**Selecting a crystal by its transverse speed of sound from among crystals that contain tellurium**

The task is to find, among 12 crystals that contain tellurium, a crystal with a transverse speed of sound of 1.85 km/s, within 0.05 km/s. Candidates are calculated one after another with PET-MAD-S 1.6 in UPET. The following table gives the known mean atomic mass of every candidate.

| candidate | mean atomic mass (u) |
|---|---|
| Cd5TeSe2S2 (I4mm) | 91.17 |
| Mg2Zn2TeSe3 (Cm) | 67.99 |
| SnPbTeS (P4/mmm) | 121.39 |
| Zn5HgTe4Se2 (P3m1) | 99.65 |
| ZnAg2GeTe2Se2 (P1) | 95.86 |
| Sc2Sb2Te5Se (Pm) | 105.04 |
| Cs2HgTeS (Pmc2_1) | 125.21 |
| GeSn2Te2Se (P3m1) | 107.37 |
| ZnCd3Te2Se2 (Fmm2) | 101.97 |
| TaNbTeC (Imm2) | 103.37 |
| Mg5TeS4 (I-4m2) | 37.74 |
| ZnCdHgTe3 (P1) | 126.86 |

Among crystals that contain tellurium, a higher mean atomic mass has mostly been found together with a lower transverse speed of sound in earlier results. The search makes use of this.

1. Starting with TaNbTeC, the transverse speed of sound is found to be 2.94 km/s.
2. The result exceeds the target. The next candidate therefore has a higher mean atomic mass: ZnCdHgTe3 (126.86 u), which gives 1.60 km/s.
3. A linear estimate from the last two results suggests a mean atomic mass of about 122.48 u. The closest remaining candidate is SnPbTeS, at 121.39 u, which yields 1.84 km/s.

This crystal is therefore the one that was sought, and the search ends here.